Calculations with MACE-MPA-0 in MACE 0.3.16 are used to identify which of 16 crystals that contain silicon reaches a density of 7.820 g/cm³, within 0.400 g/cm³. The candidates are treated one at a time.

Each candidate's mean atomic mass is known from the outset and appears in the table below.

| candidate | structure | mean atomic mass (u) |
|---|---|---|
| LuNi2Si2 | I4/mmm | 69.71 |
| Si5Sn | P2/m | 43.19 |
| ZrSi3O8 | Fmm2 | 25.29 |
| SnSiO4 | P6_3 | 35.13 |
| NiIr4Si10 | I4/m | 73.89 |
| TaSi2AsO8 | I-4m2 | 36.67 |
| TiCoSi | Pnma | 44.96 |
| Mg2SiSnN4 | Aem2 | 31.43 |
| Ta7WSi2C6 | Cm | 98.67 |
| Ta3Si | P4_2/n | 142.73 |
| Co8SiGe3 | Pmm2 | 59.79 |
| Si4SnC | Cm | 40.51 |
| Si7Sn | Pm | 39.41 |
| Si6GeSn4C | Pc | 60.67 |
| Ni2PdSi3 | P4mm | 51.34 |
| Si5GeSnC5 | P3m1 | 32.65 |

Earlier results for crystals that contain silicon show that those with a higher mean atomic mass mostly also have a higher density, and this guides the choice among the candidates.

Calculated first, Si4SnC has a density of 3.405 g/cm³. With the value below the target, LuNi2Si2 is chosen for its higher mean atomic mass of 69.71 u. Its result is 7.879 g/cm³. This crystal fulfils the requirement, and no further candidates need to be examined.